At which biaxial strain in the (0001) plane does the mean nearest-neighbour distance of TiSnSe4 (P-3m1) come to 2.6082 Å, within 0.0007 Å? This is answered by LDA calculations carried out in CP2K. Only 0, +0.5, +1 and +1.5 % are supported as settings for new runs.

At +0.5 %, a value of 2.6123 Å is obtained. It is known that stretching a crystal usually moves its atoms apart. With the current value too high, 0 % was therefore chosen next, and 2.6078 Å was obtained. With this, 2.6082 Å is matched within the tolerance after two runs, and the search is closed.